Using MACE-MPA-0 in MACE 0.3.16, we search for the share of Mo replaced by Re at which the lattice parameter a of Mo2SbS2 (P2_1/m) lies within 0.008 Å of 6.403 Å. We are restricted to the settings 0, 25, 50, 75 and 100 %, and no other runs can be performed.

Starting at 25 %, we find 6.614 Å. That lies too high, but with only one result we cannot yet tell which way to move. A second run at 75 % gives 6.424 Å. We are closer but not yet there, so we continue in the same direction to 100 %, where we find 6.405 Å. The result is within the tolerance of the target, so we stop here, having made three runs.